## Crystals that contain gallium: locating a crystal by its band gap

Question: which of 14 crystals that contain gallium has a band gap of 0.984 eV, within 0.080 eV? Band gap was calculated one candidate at a time with PBEsol+D3(BJ) in VASP 6.6.1. Geometries come from an earlier relaxation with PBEsol.

Known beforehand for each candidate is its mean atomic mass:

\begin{tabular}{lrr}
\hline
candidate & structure & mean atomic mass (u) \\
\hline
Zn5Ga & P-6m2 & 66.1 \\
AlGaInP3 & P3m1 & 50.7 \\
GaInBiAs & R3m & 117.1 \\
AlGa3AsN3 & P3m1 & 44.1 \\
MgGa2GeN4 & I-4 & 36.6 \\
GaAs & zinc blende & 72.3 \\
Ga2InSb2As & P3m1 & 95.5 \\
Al3Ga4InAs8 & Pm & 67.1 \\
LiGaSe2 & P-4m2 & 58.7 \\
LiGaS2 & P2\_1 & 35.2 \\
AlGa4As5 & R3m & 68.0 \\
GaAlAs2 & Pmc2\_1 & 61.6 \\
AlGaAsN & P3m1 & 46.4 \\
AlGa4Sb5 & R3m & 91.5 \\
\hline
\end{tabular}

Previous results for crystals that contain gallium say that a higher mean atomic mass mostly means a smaller band gap, at least within this group. The search relies on that.

The first run, for Al3Ga4InAs8, gives 0.608 eV. Too low. Moving to a lower mean atomic mass, I ran LiGaSe2 (mean atomic mass 58.7 u) and got 1.249 eV. From a straight-line estimate the target should lie at a mean atomic mass of about 62.2 u. Next is GaAlAs2 (61.6 u), giving 0.941 eV. That is close enough to 0.984 eV to be within the tolerance, so this crystal is the one sought.